**Setting the volume per atom of Lu2ScAlO6 (C2/m) by adjusting the strain along [010] under uniaxial stress**

I ask at which strain along [010] under uniaxial stress the volume per atom of Lu2ScAlO6 (C2/m) reaches 11.16 Å³, within 0.02 Å³, and answer this with MACE-MPA-0 calculations in MACE. For this question I was limited to -3, -1.5, 0, +1.5 and +3 %.

My first run, at -1.5 %, gives 11.19 Å³.
At this point my result was too high. It is known that stretching a crystal usually gives it more volume, so the next setting I chose was -3 %, and it yielded 11.10 Å³.
The search ended without a match. Between the adjacent settings -3 % and -1.5 %, the result passes through 11.16 Å³, but neither run falls within the tolerance. Of the two, -1.5 % comes closest with 11.19 Å³. Interpolating linearly, I estimate that the target corresponds to about -2.0 %.